Target: density of 2.435 g/cm³, tolerance 0.200 g/cm³. Candidates: 14 crystals that contain silicon. Method: PBEsol+D4. Program: GPAW 26.7.0. Calculations are made one candidate at a time.

For guidance, the previously known mean atomic mass of each candidate is listed.

| candidate | structure | mean atomic mass (u) |
|---|---|---|
| CoSi2 | fluorite | 38.37 |
| Ti3Si | Fm-3m | 42.92 |
| RuSi | CsCl type | 64.58 |
| SiC | wurtzite | 20.05 |
| SiO2 | rutile | 20.03 |
| SiTe2 | CdI2 type | 94.43 |
| SiO2 | P6_422 | 20.03 |
| FeSi2 | P4/mmm | 37.34 |
| NiSi2 | fluorite | 38.29 |
| ZrSiS | P4/nmm | 50.46 |
| MgSi | P4/mmm | 26.20 |
| Ni3Si | Cu3Au type | 51.04 |
| ZrSiTe | P4/nmm | 82.30 |
| TiSi | Cmmm | 37.98 |

In earlier results for crystals that contain silicon, crystals with a higher mean atomic mass mostly also had a higher density, and this is used to direct the search.

1. The first candidate is ZrSiTe. Its density is 6.596 g/cm³.
2. Above target. Selecting a lower mean atomic mass: MgSi, mean atomic mass 26.20 u, result 2.619 g/cm³.

The result agrees with the target of 2.435 g/cm³ within the tolerance. This crystal is therefore the one sought, found after two runs.